### Finding the biaxial strain in the (001) plane at which NbAl3 (I4/mmm) reaches a given maximum zone-centre phonon frequency without LO shift

The task is to determine at which biaxial strain in the (001) plane the maximum zone-centre phonon frequency without LO shift of NbAl3 (I4/mmm) comes to 362.68 cm⁻¹ within 2.00 cm⁻¹. Each run is a MACE-MPA-0 calculation in MACE 0.3.16. The setting cannot be varied freely here, because results can be obtained at 0, +0.75, +1.5 and +2.25 % and at no other values.

We begin at +0.75 % and obtain 347.52 cm⁻¹. That lies too low, but with only one result we cannot yet tell which way to move. A second run at +1.5 % gives 333.77 cm⁻¹. The straight line through the two latest runs meets the target at about −0.08 %. Taking the nearest available setting, 0 %, we find 363.32 cm⁻¹. This falls within the tolerance, and with it the search ends after three runs in all.

All of the runs described above appear in the following table, kept in their original order.

| strain (%) | max. phonon at Γ, no LO shift (cm⁻¹) |
|---|---|
| 0.75 | 347.52 |
| 1.5 | 333.77 |
| 0 | 363.32 |